My aim in this section is to find the thickness of a film with (11-20) faces at which Mg2SeS (P3m1) attains a mean nearest-neighbour distance of 2.4421 Å, to within 0.0010 Å. The calculations were done with PBE, using VASP. The available data are limited to the settings 6.2, 8.3, 10.4 and 12.5 Å.

I started the search at 12.5 Å, where the value comes out as 2.4587 Å. I began at one end of the range of settings, and the result there was too high. All remaining candidates lie on the opposite side, so the second run uses 8.3 Å. It gives 2.4415 Å. The result falls within the tolerance, and two runs were enough to reach it.